# Finding the share of Te replaced by S for a set lattice parameter b in ZnHg2Te3 (Imm2)

This entry finds the share of Te replaced by S at which the lattice parameter b of ZnHg2Te3 (Imm2) reaches 12.4739 Å, within 0.0700 Å. Calculations with PBE in the unnamed plane-wave code supply each value. Runs are possible at 0, 33.3, 66.7 and 100 % only.

Starting at 66.7 %, the calculation gives 12.6517 Å. The value is too high, and a single run gives no direction, so the next run uses 0 %. It yields 13.7530 Å. The value moved away from the target. A run on the other side, at 100 %, gives 12.2911 Å. The settings 66.7 % and 100 % are neighbours, and the target of 12.4739 Å lies between their results, but neither result falls within the tolerance. The closest is 66.7 %, with 12.6517 Å. A straight line between the two results reaches the target at about 83 %.